Which of 13 crystals of four elements has a transverse speed of sound of 3.74 km/s, to within 0.08 km/s? We calculate the transverse speed of sound for one candidate at a time, using PBEsol in VASP. Earlier calculations give the mean nearest-neighbour distance for every candidate, as shown here.

```json
[
  {"candidate": "Na2LiRh3O6", "structure": "C2/m", "mean nearest-neighbour distance (Å)": 2.11},
  {"candidate": "Ba2ZrHfO6", "structure": "P4/mmm", "mean nearest-neighbour distance (Å)": 2.25},
  {"candidate": "Na2Mg2CS", "structure": "P4mm", "mean nearest-neighbour distance (Å)": 2.44},
  {"candidate": "MgZr2As3Cl", "structure": "P4/mmm", "mean nearest-neighbour distance (Å)": 2.63},
  {"candidate": "Ba2SrSO6", "structure": "Fm-3m", "mean nearest-neighbour distance (Å)": 2.00},
  {"candidate": "In4Sb2AsP", "structure": "R3m", "mean nearest-neighbour distance (Å)": 2.67},
  {"candidate": "Cs2TeBr5Cl", "structure": "I4mm", "mean nearest-neighbour distance (Å)": 2.92},
  {"candidate": "Ni4CuAgSn2", "structure": "P4/mmm", "mean nearest-neighbour distance (Å)": 2.57},
  {"candidate": "NbFeCoSi", "structure": "F-43m", "mean nearest-neighbour distance (Å)": 2.51},
  {"candidate": "KMgHBr2", "structure": "Pmmm", "mean nearest-neighbour distance (Å)": 2.53},
  {"candidate": "NaLiTa2O6", "structure": "Fm-3m", "mean nearest-neighbour distance (Å)": 2.13},
  {"candidate": "Rb2NbBiO6", "structure": "Fm-3m", "mean nearest-neighbour distance (Å)": 2.19},
  {"candidate": "Nb2Co2SiGe", "structure": "P-4m2", "mean nearest-neighbour distance (Å)": 2.42}
]
```

A helpful pattern from earlier results on crystals of four elements is that a larger mean nearest-neighbour distance usually comes with a lower transverse speed of sound. We follow it when choosing. We start with In4Sb2AsP, whose transverse speed of sound comes out as 2.02 km/s. Since the value is too low, we look for a smaller mean nearest-neighbour distance. NaLiTa2O6 has 2.13 Å, and its result is 4.12 km/s. Fitting a straight line to the last two results, we expect the target near a mean nearest-neighbour distance of 2.23 Å. We try Ba2ZrHfO6, the nearest remaining candidate at 2.25 Å, and get 3.75 km/s. The result is near enough to 3.74 km/s, and this crystal is the one we wanted.